At which biaxial strain in the (001) plane does the volume per atom of NbWMo3 (Fmm2) reach 15.62 Å³, within 0.03 Å³? Calculations with PBEsol in VASP 6.6.1 are used to answer this question. Calculations are available only at the following settings: -1, 0, +1 and +2 %.

The search begins at 0 %, where the result is 15.79 Å³. It is well established that stretching a crystal usually gives it more volume. As the current result was too high, the setting -1 % was the sensible next choice, and it returned 15.61 Å³. The value is acceptably close to 15.62 Å³, and no further runs are required.